Among 11 films with (11-20) faces, the one with a surface energy of 1.421 J/m², within 0.070 J/m², is sought. The surface energy is calculated for one candidate at a time, with PET-OMat-S in UPET. Values of mean nearest-neighbour distance from earlier calculations are available for all candidates. They are shown here.

| candidate | crystal structure | film | mean nearest-neighbour distance (Å) |
|---|---|---|---|
| MoC(11-20) | WC type | 7.3 Å | 2.11 |
| NaCuAs(11-20) | P6_3/mmc | 8.1 Å | 2.52 |
| MgSnAs2(11-20) | R3m | 4.3 Å | 2.56 |
| NaNbO3(11-20) | R3c | 5.5 Å | 2.00 |
| Ca3Se2S(11-20) | P-6m2 | 6.1 Å | 2.77 |
| Ba2ScAsC(11-20) | P-6m2 | 8.3 Å | 2.74 |
| ZnSiP2(11-20) | P3m1 | 3.8 Å | 2.20 |
| Ta2AsP(11-20) | P-6m2 | 6.6 Å | 2.51 |
| MgCd2Te2Se(11-20) | P3m1 | 9.1 Å | 2.69 |
| K4HgP2(11-20) | R-3m | 14.0 Å | 2.88 |
| CoNi2Si6(11-20) | P-3m1 | 5.7 Å | 2.31 |

The choice is guided by earlier results for films with (11-20) faces. In these, a larger mean nearest-neighbour distance mostly went with a lower surface energy.

A first calculation is made for NaCuAs(11-20). It gives 0.697 J/m². This is too low. So a crystal with a smaller mean nearest-neighbour distance is taken next: CoNi2Si6(11-20), with 2.31 Å. It gives 1.437 J/m². This crystal is accordingly the one looked for, and no further crystals are examined.